### The biaxial strain in the (010) plane needed for a target mean nearest-neighbour distance in Mg2Zn2CdTe5 (Imm2)

The question for this entry: at which biaxial strain in the (010) plane does the mean nearest-neighbour distance of Mg2Zn2CdTe5 (Imm2) reach 2.6935 Å, within 0.0020 Å? We answer it with PET-MAD-S 1.6+D3(BJ) calculations in UPET. Runs are possible only at -1.5, -0.75, 0, +0.75 and +1.5 %.

A first calculation at 0 % yields 2.7109 Å. The current result is too high. It helps to recall that stretching a crystal usually moves its atoms apart. Following that, we moved to -1.5 %, with a result of 2.6923 Å. That meets the target of 2.6935 Å within the tolerance, so no further runs are needed. The setting that would give exactly 2.6935 Å lies, by interpolation, near -1.403 %.